### Finding a crystal with a specified effective electron mass among crystals of space group F-43m that contain selenium

We ask which of 8 crystals of space group F-43m that contain selenium has an effective electron mass of 0.083 mₑ, within 0.020 mₑ. We compute the effective electron mass for one candidate at a time with PBE in VASP.

The following table lists the band gap of every candidate from earlier calculations.

```
candidate   band gap (eV)
CaSeO4                2.6
Y4MgZnSe8             0.7
SrSeO4                2.9
MgIn4CdSe8            0.3
BaSeO4                3.3
Cd8TeSe6S             0.4
CaY4CdSe8             1.3
K2ZrZnSe4             1.3
```

Among crystals of space group F-43m that contain selenium, those with a larger band gap mostly have a larger effective electron mass, according to earlier results. The search uses this trend.

1. The first candidate is SrSeO4. Its effective electron mass comes out as 0.417 mₑ.
2. The result is too high. We therefore pick a crystal with a smaller band gap: Cd8TeSe6S, at 0.4 eV. It gives 0.050 mₑ.
3. We draw a straight line through the last two results. It places the target near a band gap of 0.6 eV. The nearest remaining candidate, Y4MgZnSe8 at 0.7 eV, gives 0.225 mₑ.

The search ends without a match. The results so far and the search rule place the wanted crystal at a band gap between 0.4 eV and 0.7 eV. No untried candidate has a band gap in that range. The closest result was that of Cd8TeSe6S, at 0.050 mₑ.